The electron affinity of BN (wurtzite) should come to 4.00 eV, within 0.07 eV. The question is which thickness of a film with (11-20) faces achieves this. Runs with PBE in VASP 6.6.1 are used to find out. Settings are fixed in advance. They are 3.8, 6.4, 8.9 and 11.5 Å, and runs are possible at these only.

The opening run uses 6.4 Å. It yields 2.87 eV.

The value is below the target. One run does not show which way to go. So a second run is made at 11.5 Å, giving 2.71 eV.

The value moved away from the target. So the search turns round, to 3.8 Å. The result is 4.03 eV.

The result meets the target of 4.00 eV within the tolerance. The search stops after three runs.